### Band gap across crystals that contain indium: search for a target value

Among 11 crystals that contain indium, we look for a band gap of 0.242 eV, to within 0.060 eV, running RPBE in GPAW 26.7.0 for one candidate after another. Relaxation of the structures had been done with r2SCAN ahead of these runs.

Each candidate's mean atomic mass is known in advance and listed below.

```
candidate,mean atomic mass (u)
In2O3 (R-3c),55.5
Al5In3As4P4 (P1),56.4
AlGaIn2S6 (P-6m2),51.9
YScAlInN4 (Cm),41.5
In2AsP (Cm),83.9
YIn4N5 (I4/m),61.8
In2PN (P3m1),68.7
InAuPdSn (F-43m),134.2
In3SbAsP (Cm),95.4
Ba2In2O5 (Ima2),64.9
In5CuSe4S4 (Cmm2),77.3
```

For crystals that contain indium, a higher mean atomic mass has mostly gone with a smaller band gap in earlier results. The choice is guided by that.

First up: InAuPdSn, with a band gap of 0.000 eV. Too low. Turning to a lower mean atomic mass, the next candidate is In3SbAsP (95.4 u), which gives 0.000 eV. Since the result falls short of the target, In2AsP follows, with a lower mean atomic mass of 83.9 u, and yields 0.224 eV. This crystal is the one sought, matching 0.242 eV. The search ends after three runs.